**Search over pressure for a given density of Sc2GeTe3Se (Imm2)**

This part of the data set records a search for the pressure that brings the density of Sc2GeTe3Se (Imm2) to 5.61 g/cm³, to within 0.01 g/cm³, using calculations with PET-OMAD-S in UPET. The settings available for runs are 0, 0.5, 1 and 1.5 GPa, and each run uses exactly one of them.

The search begins at 0.5 GPa, where the result is 5.56 g/cm³.

The result up to here was too low. Given that pressure raises the density, the appropriate next setting was 1 GPa, and it gave 5.61 g/cm³.

With this the search was complete, since the result is within the tolerance.